### Matching a required band gap within crystals of four elements

We calculate the band gap of 13 crystals of four elements one by one with r2SCAN in the unnamed code until one lands within 0.30 eV of 5.42 eV.

The following table gives the volume per atom of the candidates, taken from earlier calculations.

```
candidate   structure  volume per atom (Å³)
BH12C3N           R3m                  8.17
KZnPF          P4/nmm                 22.10
Ba2ScCuO4      P4/mmm                 16.98
H6C2SO2          Cmcm                  9.57
PbSbBrO2         Cmcm                 20.16
KRb2TlF6        Fm-3m                 19.98
KTlS2O8           R32                 14.07
Cu2ZnSnSe4        I-4                 23.11
H4CN2O        P-42_1m                  9.08
CsPbI2Br       P4/mmm                 48.00
RbMgSbO3           Cm                 22.18
BaZnPF         P4/nmm                 20.36
InGaZnO4          R3m                 11.64
```

For crystals of four elements, earlier results link a larger volume per atom to a smaller band gap in most cases, and the search follows this trend. The first candidate is Cu2ZnSnSe4, with a band gap of 0.08 eV. Below target. Next comes H4CN2O, with a smaller volume per atom (9.08 Å³), and the result is 5.58 eV. This crystal satisfies the target of 5.42 eV within the tolerance, and the search closes after two runs.